For Sr2VInS6 (Pmm2), the pressure is to be found at which the lattice parameter c equals 6.14 Å to within 0.02 Å. The question is answered by calculations with PBEsol, using the unnamed code. No settings other than 0, 2, 4 and 8 GPa were considered in the calculations.

The value obtained in the first run, at 0 GPa, is 6.52 Å.

The next run used 2 GPa, which gave 6.40 Å. This setting was chosen on the side indicated by physics, since pressure usually shortens the lattice parameters and the preceding value was too high.

By a linear estimate from the last two runs, the target lies at about 6.3 GPa. The run is made at the nearest available setting, 8 GPa, and gives 6.14 Å.

The deviation from the target is within the tolerance. The search was therefore closed.